### Search for a given bulk modulus among crystals of space group Pmm2

Calculations with MACE-MPA-0 in MACE, done one candidate at a time, are used to find which of 11 crystals of space group Pmm2 has a bulk modulus of 268 GPa within 10 GPa.

Below, the volume per atom of each candidate is given as found in earlier calculations.

```
candidate   volume per atom (Å³)
AlGaSbP                   24.826
ZrHf2NbN4                 11.692
Mg3CdTe3S                 32.037
KLaZr2O6                  14.752
Ga4SbAs2P                 24.267
ZrTi2NbSi8                15.081
MgZn3Se4                  24.574
NiIrW2                    14.262
TaNb3N4                   10.861
Zn4Te2SeS                 25.812
FeCuRe2                   13.359
```

In earlier results for crystals of space group Pmm2, crystals whose volume per atom is larger mostly had a lower bulk modulus. The search follows this rule within the family.

1. A first calculation, for Mg3CdTe3S, yields 39 GPa.
2. The value is below the target. A candidate with a smaller volume per atom, ZrTi2NbSi8 at 15.081 Å³, gives 153 GPa.
3. Since the result falls short of the target, TaNb3N4 follows, its volume per atom being smaller at 10.861 Å³. The result is 343 GPa.
4. The last two points, taken on a straight line, suggest a volume per atom of about 12.527 Å³. The best remaining match is FeCuRe2, with 13.359 Å³, and its result is 264 GPa.

With 264 GPa, FeCuRe2 meets the target of 268 GPa. The search took four runs.